Picking out one of the crystals that contain ruthenium by its mean nearest-neighbour distance

The task: find, among 8 crystals that contain ruthenium, a crystal whose mean nearest-neighbour distance is 2.688 Å, within 0.020 Å. Each candidate gets its own r2SCAN+rVV10 calculation in VASP 6.6.1. Our starting point is the mean atomic mass of each candidate, listed below.

| candidate | mean atomic mass (u) |
|---|---|
| RuSe2 (P6_3/mmc) | 86.3 |
| RuSe2 (Pa-3) | 86.3 |
| Ru4Si3Sn (R3) | 75.9 |
| RuO4 (C2/c) | 33.0 |
| TaCoRhRu (Pmmm) | 111.0 |
| TaRuN (P4/nmm) | 98.7 |
| Ti3Ru (Cmcm) | 61.2 |
| Ta3Ru (Cmcm) | 161.0 |

The choice follows a trend seen in earlier results for crystals that contain ruthenium. Those with a higher mean atomic mass mostly have a larger mean nearest-neighbour distance.

We begin the search with TaRuN and obtain 2.137 Å.

Since the value lies below the target, we move to a higher mean atomic mass and take Ta3Ru, at 161.0 u. It yields 2.773 Å.

That is too high, so we turn to a crystal with a lower mean atomic mass: TaCoRhRu, with 111.0 u. It gives 2.660 Å.

With a target of 2.688 Å, the results and the search rule bound the mean atomic mass below by 111.0 u and above by 161.0 u. No untried candidate lies within these bounds, so the search stops after three runs without a result. The closest result is that of TaCoRhRu, 2.660 Å.